Finding the biaxial strain in the (001) plane that gives MnS2 (Pnma) a wanted maximum atomic spin moment

Our aim is to tune the biaxial strain in the (001) plane until the maximum atomic spin moment of MnS2 (Pnma) equals 2.179 μB within 0.007 μB, with every step computed using PBEsol in Quantum ESPRESSO 7.5. In answering it, we can draw only on calculations at -0.8, 0, +0.8 and +1.6 %, the settings at which runs are possible.

The first run, at -0.8 %, gives 2.041 μB. With the first setting at the end of the range giving a value that is too low, there is only one direction left in which to look. The search therefore continues with +0.8 %, which yields 2.132 μB.

A linear estimate from the last two runs places the target at roughly +1.63 %, so the next run is at the nearest available setting, +1.6 %. It gives 2.178 μB. The result is close enough to the target value of 2.179 μB to fall within the tolerance, and the search is complete after three runs.